Using PBEsol in VASP, we search for the biaxial strain in the (001) plane at which the density of WMoO6 (P4/nmm) lies within 0.02 g/cm³ of 5.39 g/cm³. Runs are available only at -3, -1.5, 0, +1.5 and +3 %, and no intermediate settings may be used.

A first calculation at 0 % yields 5.59 g/cm³. At this stage the value is too high. It is known that stretching a crystal usually lowers its density, and so the setting +1.5 % should bring the value closer to the target. The run gives 5.50 g/cm³.

If the last two results are joined by a straight line, the target falls at about +3.3 %. We calculate at +3 %, the available setting nearest to it, and get 5.39 g/cm³. Since this is close enough to the target of 5.39 g/cm³, no further runs are needed.